# Looking through crystals of space group R-3m for the right lattice parameter a

In this example we search 8 crystals of space group R-3m for one with a lattice parameter a of 3.8546 Å, within 0.0400 Å. Each candidate's lattice parameter a is calculated in turn with revPBE+D3(BJ) in VASP. The mean atomic mass is already known for all the candidates. It is listed below.

| candidate | mean atomic mass (u) |
|---|---|
| RbBiO2 | 82 |
| Sb2TeSe2 | 106 |
| PbI2 | 154 |
| AgBiO2 | 87 |
| LiHF2 | 11 |
| LiBiO2 | 62 |
| KBiO2 | 70 |
| MgZnO2 | 30 |

A helpful pattern from earlier results on crystals of space group R-3m is that a higher mean atomic mass usually comes with a larger lattice parameter a. We follow it when choosing.

1. We begin with LiHF2, which gives a lattice parameter a of 3.0077 Å.
2. Too low. Following the rule of thumb, we move to a higher mean atomic mass and try AgBiO2 (87 u), which gives 3.5904 Å.
3. If we draw a straight line through the last two results, the target falls at a mean atomic mass of roughly 121 u. The closest remaining candidate is Sb2TeSe2 (106 u), which gives 4.0782 Å.

It is worth pausing to see why we stop here. The guiding rule, together with what we have calculated, tells us that mean atomic mass ought to lie between 87 u and 106 u. When we check the remaining candidates, none of them does. The best result we obtained was for Sb2TeSe2, at 4.0782 Å, after three runs in all.